Using VASP 6.6.1 with HSE06, we search for the biaxial strain in the (0001) plane at which ZnTe (wurtzite) has a band gap of 2.07 eV, to within 0.01 eV. Structural relaxation was done in a separate step with r2SCAN, ahead of these calculations. Runs can be done at -1.2, 0, +1.2 and +2.4 %, but not at any setting in between or beyond.

The first run, at -1.2 %, gives 2.28 eV. Starting at one end of the range gave a value above what we want. From here the search can only go one way, so we try +1.2 %. The result is 2.21 eV.

The last step went the right way but not far enough, so the next run is at +2.4 %, further on. It gives 2.07 eV. This result is close enough, so no further runs are needed.